### Screening of crystals that contain nitrogen for a prescribed minimum direct gap

Target: minimum direct gap of 1.449 eV, tolerance 0.070 eV. Candidates: 12 crystals that contain nitrogen. Method: LDA. Program: GPAW. Calculations are made one candidate at a time. Structural relaxation was performed separately, with PBE. Candidates and their known mean atomic mass:

| candidate | structure | mean atomic mass (u) |
|---|---|---|
| Zn4Si2GeSnN8 | P1 | 39 |
| HfGaN2F | P-6m2 | 59 |
| ScAlInN3 | I4mm | 38 |
| ZnGeN2 | Pna2_1 | 42 |
| Ca3Al2N4 | C2/c | 26 |
| Ga6P5N | C222 | 49 |
| AlGaInN3 | Cm | 42 |
| Zr3Hf3N8 | Imm2 | 66 |
| Al3Ga5N8 | Cm | 34 |
| B2PN | R3m | 17 |
| AlGa2N3 | P3m1 | 35 |
| ScAlGaN3 | Imm2 | 31 |

In earlier results for crystals that contain nitrogen, crystals with a higher mean atomic mass mostly had a smaller minimum direct gap, and this is used to direct the search.

The search begins with Al3Ga5N8, which gives 2.658 eV.

The value is too high. Zr3Hf3N8, with its higher mean atomic mass of 66 u, is calculated next and yields 0.790 eV.

Joining the last two results by a straight line gives a mean atomic mass of about 55 u for the target. The closest candidate left is HfGaN2F, at 59 u, which yields 1.412 eV.

This is the crystal that was looked for. No further candidates are examined.